Using SIESTA with PBE, the surface energy was computed candidate by candidate to find which of 12 films with (110) faces comes to 0.90 J/m² within 0.04 J/m².

From earlier calculations, the mean nearest-neighbour distance is already known for every candidate. These values are collected below.

| candidate | crystal structure | film | mean nearest-neighbour distance (Å) |
|---|---|---|---|
| LiAg(110) | CsCl type | 6.7 Å | 2.695 |
| V2ZnAl(110) | P4/mmm | 9.1 Å | 2.579 |
| SrF2(110) | fluorite | 6.1 Å | 2.472 |
| Ni2SiGe(110) | Pmm2 | 6.9 Å | 2.362 |
| Li(110) | fcc | 10.7 Å | 2.994 |
| SrCl2(110) | fluorite | 22.0 Å | 3.008 |
| AlPd(110) | CsCl type | 8.6 Å | 2.602 |
| CdS(110) | zinc blende | 18.8 Å | 2.544 |
| GaSb(110) | zinc blende | 4.4 Å | 2.664 |
| InTe(110) | rock salt | 15.6 Å | 3.108 |
| HfSnO4(110) | C2/m | 11.3 Å | 2.042 |
| In(110) | bcc | 21.5 Å | 3.275 |

Since, for films with (110) faces, a larger mean nearest-neighbour distance has mostly been found together with a lower surface energy, this trend served as a guide for the choice.

The first candidate is In(110), with a calculated surface energy of 0.33 J/m².

Since the value is below the target, the next choice is Li(110), whose mean nearest-neighbour distance is smaller at 2.994 Å. The result is 0.62 J/m².

From a straight line through the two most recent results, the target corresponds to a mean nearest-neighbour distance of roughly 2.723 Å. The nearest remaining candidate, LiAg(110) (2.695 Å), gives 0.75 J/m².

The linear estimate based on the last two results is a mean nearest-neighbour distance of about 2.350 Å. Of the candidates not yet calculated, Ni2SiGe(110) (2.362 Å) lies nearest and yields 0.92 J/m².

This crystal is therefore the one sought, and the search ends here.